For SiO2 (Pna2_1), we ask which strain along [001] under uniaxial stress gives a minimum direct gap of 7.528 eV, with a tolerance of 0.006 eV, and answer it with HSE06@PBE runs in GPAW. All structures had been relaxed with PBEsol before these calculations. Runs can be performed at -0.8, 0, +0.8 and +1.6 %, but not at any intermediate setting.

At 0 %, the first result is 7.566 eV.

The value is above the target. A second run at −0.8 % is needed to find the direction, and gives 7.606 eV.

A linear estimate from the last two results points to about +0.76 %, so we run at +0.8 % and obtain 7.526 eV.

The result falls within the tolerance, and no further runs are needed.

All the runs described above appear in the following table, in the order in which they were made.

```
strain (%)	minimum direct gap (eV)
0	7.566
-0.8	7.606
0.8	7.526
```